Among 12 crystals of space group Pnma that contain oxygen, one is to be found whose density equals 7.066 g/cm³ within a tolerance of 0.200 g/cm³. The candidates are calculated one after another, with PBE in VASP.

The search is guided by the mean atomic mass, which is known for each candidate and given in the table below.

```
candidate  mean atomic mass (u)
LaVO3                     47.57
PbZrO3                    69.28
LaGaO3                    51.33
Ti2O3                     28.75
ZnAl2O4                   26.19
CdCO3                     34.48
Mg2SiO4                   20.10
Li2HIO                    31.56
Ba2WO5                    67.31
YScO3                     36.37
Al2SiO5                   20.26
V2O3                      29.98
```

Among crystals of space group Pnma that contain oxygen, a higher mean atomic mass has mostly been found to go with a higher density. The choice of candidates is guided accordingly.

The search is begun with PbZrO3, for which 7.981 g/cm³ is obtained. Since the result exceeds the target, the next candidate should have a lower mean atomic mass. Ba2WO5 is chosen (67.31 u), and 7.006 g/cm³ is obtained. The search is concluded here, as this crystal gives the required value.